Our task is to find the biaxial strain in the (001) plane that brings the minimum direct gap of Ga4As3P (Amm2) to 0.649 eV, within 0.020 eV. Each trial is a calculation with LDA, run in GPAW. The crystal structures were relaxed beforehand with r2SCAN, a different method from the one used for these values. The choice is restricted. Runs are possible at -3, -1.5, 0 and +1.5 %, and not at values in between.

The first run, at 0 %, gives 0.576 eV. That is too low. One run does not show which way to go, so a second run follows at -1.5 %. It gives 0.648 eV. The result lies within the tolerance, so no further runs are needed.